**Finding the biaxial strain in the (100) plane that gives MnFeNi6 (P4/mmm) its target density**

For MnFeNi6 (P4/mmm), we are looking for the biaxial strain in the (100) plane that gives a density of 8.453 g/cm³ within 0.006 g/cm³. Each run is a PBE calculation in Quantum ESPRESSO 7.5. For now, the set of settings we can run is limited to 0, +0.5, +1 and +1.5 %.

Starting from 0 %, we get 8.538 g/cm³. So far the result is too high. Since stretching a crystal usually lowers its density, we moved to +1 % next, and that gave 8.465 g/cm³. The value moved toward the target but fell short, so the next run is further along, at +1.5 %, giving 8.434 g/cm³. No setting meets the tolerance. The neighbours +1 % and +1.5 % bracket the target of 8.453 g/cm³, with +1 % nearer at 8.465 g/cm³. Drawing a straight line between their results, we would expect 8.453 g/cm³ at about +1.19 %.